Which of 14 crystals that contain magnesium has a Debye temperature of 460.5 K, within 20.0 K? To find out, the Debye temperature is calculated with PET-OMAD-S in UPET for one candidate at a time.

For each candidate, the volume per atom is already known from earlier calculations, and we list it below.

```
candidate            volume per atom (Å³)
Mg4AgPd3Sb4 (P-43m)                 20.98
Mg2Zn2TeS3 (P3m1)                   23.02
Mg8SiGe3 (Pm-3m)                    21.34
Y3Mg3Ag2Hg (Amm2)                   22.82
K2MgZnF6 (Fm-3m)                    13.02
Y3Mg2Sn (P-3m1)                     25.70
Mg4Ni3AgSb4 (P-43m)                 19.15
MgZnTe2 (R3m)                       30.60
MgZnCdTe3 (P6_3mc)                  31.83
Sr3MgSe4 (Pm-3m)                    27.86
MgZnGe2O6 (R3)                       9.86
Mg2SiGeN4 (P2_1)                    11.21
Mg4SiGe (P4/mmm)                    21.24
MgNiO3 (R-3)                         9.33
```

We know from earlier results that, within crystals that contain magnesium, a larger volume per atom usually comes with a lower Debye temperature, and we let this guide the choice.

For Sr3MgSe4, the first candidate, the calculation yields 272.2 K. Too low. Following the rule of thumb, we move to a smaller volume per atom and calculate Mg4SiGe (21.24 Å³), which gives 459.8 K. The result agrees with the target within the tolerance, so the search ends with this crystal.